At which biaxial strain in the (001) plane does the minimum direct gap of Mo4SeS7 (Pm) attain 1.114 eV, within a tolerance of 0.020 eV? This question is addressed by PBE calculations in GPAW. Prior to these calculations, all structures had been relaxed using PBE+D3(BJ). Runs could be performed exclusively at -4.5, -3, -1.5 and 0 %, and no intermediate settings were considered.

At 0 %, the first result is 1.308 eV. A result that is too high at the outermost setting leaves only one direction open. The subsequent run therefore used −1.5 %, for which the value was 1.210 eV. A straight line through the last two runs reaches the target at approximately −3.0 %. The nearest available setting, −3 %, gives 1.102 eV. This value lies within the tolerance, and the search therefore ends after three runs.